## Density of Cu2SiS3 (Cmc2_1) as a function of biaxial strain in the (001) plane

The question is this. At what biaxial strain in the (001) plane does the density of Cu2SiS3 (Cmc2_1) reach 3.90 g/cm³, within 0.01 g/cm³? We answer it with HSE06 calculations in the unnamed plane-wave code. Only a fixed set of settings is allowed: -3, -2, -1 and 0 %.

At −1 %, the starting point, the value is 3.95 g/cm³. The result so far is too high. Physics gives a guide here: stretching a crystal usually lowers its density. Following it, we choose 0 % and obtain 3.90 g/cm³. The target is met, so the search finishes.